This search covers 12 crystals of space group R-3m. We seek a shear modulus of 74 GPa within 5 GPa. Each candidate is calculated in turn with PBE in the unnamed code.

Earlier calculations give the mean nearest-neighbour distance of each candidate:

```
candidate   mean nearest-neighbour distance (Å)
MgGa2As2                                  2.581
YSc4N5                                    2.288
Cd2SeS                                    2.791
MgGa2Sb2                                  2.710
ZrGeN2                                    2.301
Li2Mn3CdO8                                1.920
RuMoN2                                    2.151
MgGa2P2                                   2.496
KBiS2                                     2.959
TaV2B6                                    1.943
InFe2Co4Sb                                2.569
AgBiO2                                    2.159
```

For crystals of space group R-3m, mean nearest-neighbour distance and shear modulus mostly move in opposite directions in earlier results. A larger mean nearest-neighbour distance therefore suggests a lower shear modulus.

The first candidate is MgGa2Sb2. Its shear modulus comes out at 21 GPa. Below the target, the search moves to a smaller mean nearest-neighbour distance and takes MgGa2P2 (2.496 Å). This gives 41 GPa. A straight line gives about 2.143 Å for the mean nearest-neighbour distance. Among the remaining crystals, RuMoN2 (2.151 Å) is nearest. The result is 76 GPa. This is the crystal sought. In total, three runs were made.